For TiGeO4 (Pmmm), the density depends on strain along [100] under uniaxial stress. The aim is a value of 5.10 g/cm³, within 0.01 g/cm³. The calculations are done with rigid-ion Morse in LAMMPS 22 Jul 2025. The settings at which a calculation may be performed are restricted to -2, -1, 0, +1 and +2 %.

The search begins at 0 %. There the value is 5.15 g/cm³. So far the result was too high. It is known that stretching a crystal usually lowers its density. That pointed to +1 % as the next setting. The run gave 5.12 g/cm³. The last two runs give a straight line. That line hits the target at roughly +1.7 %. So the next run is at +2 %. It yields 5.10 g/cm³. This result is within the tolerance. In total the search used three runs.

The next table gathers the runs. Each row is one run, in the order it was made.

```
strain (%)  density (g/cm³)
0                      5.15
1                      5.12
2                      5.10
```